This experiment searches 14 crystals of space group Cmmm for a density of states near the Fermi level of 0.69 states/eV per atom, allowing 0.02 states/eV per atom either way. Each candidate is calculated separately with SCAN, using VASP. The following table lists the candidates with their mean atomic mass, which is known beforehand.

| candidate | mean atomic mass (u) |
|---|---|
| TiSi | 38 |
| NbMo | 94 |
| NbAg | 100 |
| FeCo3 | 58 |
| TiW | 116 |
| Ag2PbPBr | 107 |
| AlWSe4 | 88 |
| TiAl6Mo | 38 |
| NbW | 138 |
| TiNbAl6 | 38 |
| WMo | 140 |
| TaW | 182 |
| AgMo | 102 |
| AlWO4 | 46 |

Among crystals of space group Cmmm, a higher mean atomic mass has mostly gone together with a higher density of states near the Fermi level in earlier results. The search uses this as a guide.

The first candidate is TiSi, with a density of states near the Fermi level of 0.55 states/eV per atom. The value is too low, so the search turns to a higher mean atomic mass: FeCo3, at 58 u, gives 0.55 states/eV per atom. The value is too low. We move to a higher mean atomic mass and take AlWSe4 (88 u), which gives 0.64 states/eV per atom. From the last two points, a straight line suggests a mean atomic mass of about 105 u. Among those left, Ag2PbPBr is closest at 107 u. Its result is 0.30 states/eV per atom. The result for Ag2PbPBr moved away from the target, against the rule of thumb, so the mean atomic mass is not all that counts. The search continues. Because the last result falls short of the target, TaW is taken next for its higher mean atomic mass of 182 u. Its result is 0.68 states/eV per atom. With this the search is complete. This crystal meets the target of 0.69 states/eV per atom within the tolerance.